The goal is the biaxial strain in the (111) plane at which SiC (zinc blende) has a volume per atom of 10.550 Å³, to within 0.010 Å³. Runs use MACE-MPA-0 in MACE 0.3.16. Only the settings -0.5, 0, +0.5 and +1 % are available for runs.

Starting at +0.5 %, the result is 10.643 Å³.

So far the result is too high. It is known that stretching a crystal usually gives it more volume, so 0 % is the next setting to try. It gives 10.550 Å³.

With this result inside the tolerance, the search is complete.